The target is a volume per atom of 10.47 Å³ for TiSi4C5 (R3m), with a tolerance of 0.01 Å³. We vary the pressure and compute each setting with LDA in GPAW. The setup permits runs at 0, 2, 4 and 6 GPa. No intermediate or further settings enter the calculation.

At 6 GPa, the first calculation yields 10.38 Å³.

So far the value is too low. We know that pressure lowers the volume per atom. The next run therefore uses 4 GPa and returns 10.47 Å³. That meets the tolerance, so no further run is needed.